Among 12 crystals of space group I4mm, a crystal with a maximum zone-centre phonon frequency without LO shift of 330.5 cm⁻¹, within 20.0 cm⁻¹, was sought. Candidates were calculated one after another with PET-OMAD-S in UPET.

Before the search, the volume per atom of every candidate was available from earlier work, and these values were tabulated as follows.

```
candidate	volume per atom (Å³)
Hg4PbSe2S3	22.5
HfTiNbC3	11.1
ZrW3Si7Ge	14.2
LuScGaN3	11.3
HfTaNbC3	11.3
MgCdSn2PbS5	22.2
Cd4PbSe2S3	22.1
TaNbWC3	10.7
Ti3NbGe2	15.9
Zn4PbSe2S3	20.1
YScInN3	12.7
YSc3InN5	12.1
```

For crystals of space group I4mm, a larger volume per atom had mostly coincided with a lower maximum zone-centre phonon frequency without LO shift in earlier results, so candidates were selected with this in mind.

1. First, YSc3InN5 was calculated, with a result of 638.5 cm⁻¹.
2. This was too high, so a crystal with a larger volume per atom was tried next: Zn4PbSe2S3, with a volume per atom of 20.1 Å³. It gave 301.3 cm⁻¹.
3. As the result lay below the target, ZrW3Si7Ge was taken next for its smaller volume per atom of 14.2 Å³, and it gave 386.7 cm⁻¹.
4. Since the result was too high, the next candidate was chosen with a larger volume per atom. This was Ti3NbGe2 (15.9 Å³), which gave 340.8 cm⁻¹.

With this result the crystal being looked for had been found, after four runs.